The lattice parameter a of Ni3Pt (Cu3Au type) should come to 3.598 Å, give or take 0.002 Å. We vary the pressure and compute the lattice parameter a with MEAM in LAMMPS 22 Jul 2025. The search is limited to 0, 2, 4 and 6 GPa. Runs at other settings are not possible.

We start at 0 GPa. The result is 3.630 Å. The current value is too high, and pressure usually shortens the lattice parameters. We therefore try 2 GPa and get 3.619 Å. A straight line through the last two points gives about 5.8 GPa. The nearest available setting is 6 GPa. It yields 3.597 Å. This lies within the tolerance of the target. The search took three runs.